Which of 12 crystals that contain gallium has an elastic constant C44 of 28 GPa, to within 3 GPa? We calculate the elastic constant C44 for one candidate at a time, using MACE-MPA-0 in MACE. Earlier calculations provide the following values of the mean nearest-neighbour distance for the candidates.

| candidate | structure | mean nearest-neighbour distance (Å) |
|---|---|---|
| Mn4AlGaC2 | P-6m2 | 2.1205 |
| Ga2In3As2P3 | R3m | 2.5350 |
| MnGaFe | P6_3/mmc | 2.4526 |
| Sr2GaAgO4 | P4/mmm | 2.1592 |
| Ga2Cu3Ag3 | P-6m2 | 2.7216 |
| BaHfGa2O6 | P4/mmm | 2.0753 |
| AlGa2BN4 | P3m1 | 1.7878 |
| ScAl2GaSe6 | R3 | 2.5610 |
| Ga3InSb4 | P3m1 | 2.7020 |
| RbGaTe2 | P6_3/mmc | 3.0772 |
| GaIn5As5P | P3m1 | 2.6211 |
| Ga2In5N7 | R3m | 2.0851 |

Earlier results for crystals that contain gallium show that those with a larger mean nearest-neighbour distance mostly have a lower elastic constant C44. We use this to guide our choice.

1. First, RbGaTe2: the calculation gives 15 GPa.
2. The result is below the target, so the next candidate should have a smaller mean nearest-neighbour distance. We choose Ga2Cu3Ag3, with 2.7216 Å, and get 28 GPa.

This lies within the tolerance, so we have found our crystal after two runs.